# Determination of the shear strain between [001] and [100] that gives Cu3Ge (Pmmn) a specified mean nearest-neighbour distance

The task is to determine the shear strain between [001] and [100] at which the mean nearest-neighbour distance of Cu3Ge (Pmmn) reaches 2.5632 Å, within 0.0020 Å. This is addressed by calculations with PET-OMat-S in UPET. Calculations are available only at the following settings: 0, +1.2, +2.4 and +3.6 %.

An initial run is made at 0 % and gives 2.5940 Å. With the first run at the limit of the range giving too high a value, the remaining settings all lie on one side of it. Of these, +1.2 % is taken next. The result is 2.5861 Å. Using a linear estimate from the last two runs, the target lies at about +4.7 %. The nearest available setting, +3.6 %, gives 2.5635 Å. The result is close enough to the target, and the search stops after three runs.

The runs described above are listed below in the order in which they were made.

| strain (%) | mean nearest-neighbour distance (Å) |
|---|---|
| 0 | 2.5940 |
| 1.2 | 2.5861 |
| 3.6 | 2.5635 |